# Minimum direct gap across crystals that contain oxygen: a screening study

One candidate at a time, the minimum direct gap of 8 crystals that contain oxygen is calculated with HSE06 in VASP 6.6.1 until one lies within 0.05 eV of 4.17 eV. Before these calculations, all structures were relaxed with r2SCAN.

The following table gives the mean atomic mass of each candidate, which is already known.

| candidate | structure | mean atomic mass (u) |
|---|---|---|
| LaAlBi2O6 | Pmn2_1 | 67.98 |
| HfSnO4 | R-3m | 60.20 |
| Ba3Ti2SnO9 | P4/mmm | 51.36 |
| BaSrTi2O6 | Pmm2 | 41.67 |
| Sr2ZrTiO6 | I4/m | 41.03 |
| Sr3HfTiO7 | I4mm | 50.10 |
| HfTiO4 | Pmc2_1 | 48.39 |
| BiSbSeO2 | Cmmm | 88.34 |

Among crystals that contain oxygen, a higher mean atomic mass has mostly gone with a smaller minimum direct gap in earlier results. The choice of candidates follows this trend. The first candidate is Ba3Ti2SnO9, with a minimum direct gap of 3.32 eV. Since the result is below the target, the next candidate has a lower mean atomic mass. The choice is Sr2ZrTiO6 (41.03 u), which gives 4.17 eV. Its value matches the target of 4.17 eV within the tolerance, so the search ends here.